Picking one of the crystals of three elements by its formation energy

Here we search 12 crystals of three elements for a formation energy of −1.27 eV/atom. The tolerance is 0.06 eV/atom. We calculate one candidate after the other with PBEsol in SIESTA 5.4.2. The table below lists the volume per atom for every candidate, taken from earlier calculations.

| candidate | volume per atom (Å³) |
|---|---|
| Ti3Mo2N5 (I4/mmm) | 9.6 |
| CsV2P2 (I4/mmm) | 22.1 |
| KZn4As3 (P4/mmm) | 21.0 |
| AlGa2As3 (P-4m2) | 23.1 |
| Al3InN4 (Pm) | 11.7 |
| Zr2WSi2 (P4/mbm) | 16.8 |
| PbSbO3 (Fm-3m) | 14.8 |
| AlAgO2 (R3m) | 12.4 |
| GeSnTe2 (Cm) | 29.0 |
| Pd2AsP3 (P1) | 17.2 |
| NiSnSb2 (R3m) | 27.7 |
| CaMg2Al2 (Cm) | 24.0 |

Earlier results for crystals of three elements show that those with a larger volume per atom mostly have a higher formation energy. We use this to guide the choice. We start with KZn4As3. The result is −0.22 eV/atom. Too high. The next candidate should have a smaller volume per atom. We choose Al3InN4, whose volume per atom is 11.7 Å³, and get −1.23 eV/atom. This is the crystal we were looking for.